Search over strain along [001] under uniaxial stress for a chosen volume per atom of NaAgO (I4/mmm)

The target was a volume per atom of 17.09 Å³ for NaAgO (I4/mmm), within 0.02 Å³, reached by varying the strain along [001] under uniaxial stress. The calculations used PET-MAD-S 1.6 in UPET. Runs were possible only at -2, -1, 0, +1 and +2 %.

The search started at -2 %, which gave 16.73 Å³. The last value came out too low. As stretching a crystal usually gives it more volume, the appropriate side was clear, and -1 % produced 16.84 Å³. A linear estimate from the last two runs put the target near +1.3 %. The run at +1 %, the closest setting available, gave 17.08 Å³. That met the target of 17.09 Å³ within the tolerance, which closed the search.